The question is at which biaxial strain in the (001) plane the volume per atom of Ta2O5 (Cmmm) reaches 14.424 Å³. A tolerance of 0.040 Å³ is allowed. Calculations with PBE in VASP answer it. The search is limited to the settings 0, +0.75, +1.5 and +2.25 %.

The search begins at 0 %. This gives 14.146 Å³. The value so far is too low. We know that stretching a crystal usually gives it more volume. The next setting is therefore +0.75 %. It gives 14.347 Å³.

Right direction, too small a step. The next run goes further, to +1.5 %. It returns 14.550 Å³. The settings +0.75 % and +1.5 % are neighbours. The target 14.424 Å³ lies between their results. Neither result is within the tolerance. The closest is +0.75 %, with 14.347 Å³. A straight line between the two results reaches the target at about +1.03 %.